### On the biaxial strain in the (0001) plane required for a given density of TiMoN2 (P-6m2)

This section seeks the biaxial strain in the (0001) plane that brings the density of TiMoN2 (P-6m2) to 7.46 g/cm³ within 0.01 g/cm³, using a series of PBEsol calculations in VASP. The set of settings at which calculations were possible is limited to -1.5, -1, -0.5 and 0 %.

The starting point is 0 %, for which the calculation returns 7.39 g/cm³. At this stage the result is too low. It is known that stretching a crystal usually lowers its density, and the search therefore moves to −1 %. This setting gives 7.46 g/cm³. The target is thus reached within the tolerance, and the search ends here.